The aim here is to find the strain along [11-20] under uniaxial stress at which the volume per atom of FeSbSe3 (R3c) comes to 22.004 Å³, within 0.008 Å³. Each step is a PBEsol calculation run in VASP 6.6.1. Calculations are available only at -1.6, -0.8, 0, +0.8 and +1.6 %, so the answer has to be one of these settings.

The first run, at 0 %, gives 22.069 Å³. The value so far is too high. Since stretching a crystal usually gives it more volume, the next setting to try is −1.6 %, which gives 22.000 Å³. Since this is within the tolerance of the target value, the search is complete after two runs.